Question: which of the 12 films that contain oxygen reaches a band gap of 2.9 eV, within 0.2 eV? It is answered by calculating one candidate at a time with PBE in VASP.

For each candidate, earlier calculations provide the mean nearest-neighbour distance:

| candidate | crystal structure | film | mean nearest-neighbour distance (Å) |
|---|---|---|---|
| ZrSO(100) | P4/nmm | 7.2 Å | 2.2945 |
| SiO2(100) | rutile | 14.8 Å | 1.7575 |
| ZrTiO4(001) | – | 8 Å, O at the surface | 1.9327 |
| Ag2PdO2(100) | Immm | 9.2 Å | 2.1401 |
| CaV2O6(010) | C2/m | 5.5 Å | 1.7645 |
| MgTa2O6(100) | P4_2/mnm | 9.5 Å | 1.9324 |
| SnO2(001) | I4_1/amd | 5.2 Å | 2.0898 |
| MgSiO3(100) | C2/m | 18.8 Å | 1.7166 |
| Rb2O(10-11) | R-3m | 18.2 Å | 2.7441 |
| PtOsO4(010) | Cmmm | 9.7 Å | 1.9886 |
| MgTiO3(001) | C2/m | 11.8 Å | 1.9133 |
| Li2IrReO6(11-20) | R-3 | 5.1 Å | 1.8688 |

Earlier results for films that contain oxygen show that those with a larger mean nearest-neighbour distance mostly have a smaller band gap. This guides the choice of the next candidate. Starting with MgSiO3(100), the result is 4.4 eV. Since the value is too high, the search moves to a larger mean nearest-neighbour distance. The choice is PtOsO4(010) (1.9886 Å), which gives 0.0 eV. Drawing a straight line through the last two results gives a mean nearest-neighbour distance of about 1.8093 Å for the target. Next, then, is CaV2O6(010) (1.7645 Å), with 2.8 eV. Since this result meets the target within the tolerance, this crystal is the answer.